This memo sets out a search for the biaxial strain in the (001) plane giving Al2Cu (I4/mcm) a mean nearest-neighbour distance of 2.5212 Å within 0.0010 Å, using PBEsol calculations in GPAW 26.7.0. Only the settings 0, +1, +2 and +3 % are available for calculation.

A first calculation at 0 % yields 2.5154 Å. The result stands too low, and stretching a crystal usually moves its atoms apart. On that basis +2 % is chosen next and gives 2.5289 Å. A straight line through the last two runs suggests +0.9 %. The nearest setting that can be used is +1 %, giving 2.5211 Å. That is close enough to the target, and the search stops at this point.